**Screening crystals of two elements for a desired cohesive energy**

This section searches 12 crystals of two elements for one whose cohesive energy equals 5.62 eV/atom, allowing a deviation of 0.10 eV/atom. Each candidate is calculated separately in VASP with PBEsol. Prior to these calculations, the crystal structures were relaxed with AFQMC. Values of the mean atomic mass, available beforehand for every candidate, are collected in the table below.

\begin{tabular}{lr}
\hline
candidate & mean atomic mass (u) \\
\hline
CaF2 (fluorite) & 26.0 \\
MgO (zinc blende) & 20.2 \\
BeTe (zinc blende) & 68.3 \\
MgS (rock salt) & 28.2 \\
MgSe (zinc blende) & 51.6 \\
CdTe (zinc blende) & 120.0 \\
AlAs (zinc blende) & 51.0 \\
PbF2 (fluorite) & 81.7 \\
SiC (zinc blende) & 20.0 \\
CdF2 (fluorite) & 50.1 \\
CaO (rock salt) & 28.0 \\
ZnSe (zinc blende) & 72.2 \\
\hline
\end{tabular}

As earlier results for crystals of two elements show, those with a higher mean atomic mass mostly have a lower cohesive energy, and this relationship informs the order in which candidates are examined.

1. The first candidate is MgS, with a cohesive energy of 4.03 eV/atom.
2. To raise the result, a candidate with a lower mean atomic mass is selected, namely SiC (20.0 u). It yields 6.87 eV/atom.
3. A straight line through the last two results places the target at a mean atomic mass of about 23.6 u. Of the remaining candidates, CaF2 comes nearest, with 26.0 u, and it gives 5.57 eV/atom.

With this result, the crystal sought has been found, the target of 5.62 eV/atom having been met after three runs.